The task was to find the pressure at which the lattice parameter a of Si2GeSnO8 (Immm) reached 5.797 Å, within 0.004 Å. This was determined with rigid-ion Morse calculations in LAMMPS. The calculations could be set up at 0, 3, 6, 9 and 12 GPa and at no other settings.

The search started at 0 GPa, which gave 5.852 Å.

Because pressure usually shortens the lattice parameters, and because the value so far was too high, the search continued with 6 GPa. This run gave 5.816 Å.

A straight-line estimate through the last two results gave roughly 9.2 GPa. Rounded to the nearest available setting, 9 GPa, this yielded 5.798 Å.

The result met the target of 5.797 Å within the tolerance, so no further runs were made.